Effect of pressure on the mean nearest-neighbour distance of LaS (rock salt)

At which pressure does the mean nearest-neighbour distance of LaS (rock salt) equal 2.8637 Å, within 0.0030 Å? The question is answered by PBEsol calculations in Quantum ESPRESSO. No settings other than 0, 2, 4 and 6 GPa are accessible to calculation.

A first calculation at 0 GPa gives a value of 2.9031 Å. At this stage the result was too high. It is known that pressure usually brings the atoms closer together. Accordingly, the search moved to 2 GPa, where the calculated value was 2.8826 Å.

The straight line through the two most recent points crosses the target at about 3.8 GPa. A run at 4 GPa, the nearest available setting, gives 2.8641 Å. As this is within the tolerance of the target value, no further runs were made. The search required three runs.